Finding the pressure that gives ZrTi2VSi4 (Pmmm) the wanted lattice parameter a

The aim was to find the pressure at which ZrTi2VSi4 (Pmmm) has a lattice parameter a of 3.584 Å, to within 0.004 Å, using r2SCAN calculations in the unnamed code. Calculations are available only at 0, 3, 6 and 12 GPa, so the answer is limited to these settings.

We started at 0 GPa, which gives 3.608 Å. Given that pressure usually shortens the lattice parameters, a value that is too high points toward 3 GPa, and the run there gave 3.586 Å. That is close enough to the target, 3.584 Å, and the search stops here after two runs.